## Progress on finding the pressure that gives Hf4WSi5 (R-3m) the wanted volume per atom

We have been determining, by calculation with r2SCAN in the unnamed plane-wave code, which pressure gives Hf4WSi5 (R-3m) a volume per atom of 17.55 Å³ to within 0.05 Å³. Our runs are restricted to 0, 3, 6 and 9 GPa, which means any answer must come from among these points.

The first run, at 0 GPa, gave 18.31 Å³. Since pressure lowers the volume per atom, and the value found so far was too high, the search shifted to 6 GPa, where the result was 17.58 Å³. That is close enough to the target of 17.55 Å³, and no further runs were needed.